Here we look for the biaxial strain in the (0001) plane at which the strain normal to the plane of HgO (P3_221) equals -0.93 %, within 0.10 %, based on MACE-MPA-0+D3(BJ) calculations in MACE 0.3.16. Runs are available only at the following settings: -1.5, -0.75, +0.75 and +1.5 %.

The first run, at +1.5 %, gives -1.15 %. At this point the value is too low. We know that a crystal that is stretched in a plane usually gets thinner across it. Following that, the next choice is -0.75 %, and the result is 0.64 %.

The target lies between the results at -0.75 % and +1.5 %, so the next run is at +0.75 %, between the two. It gives -0.59 %. No setting meets the tolerance. The target of -0.93 % lies between the results for +0.75 % and +1.5 %, but neither is close enough. The closest is +1.5 %, with -1.15 %. A straight line between the two results reaches -0.93 % at about +1.21 %.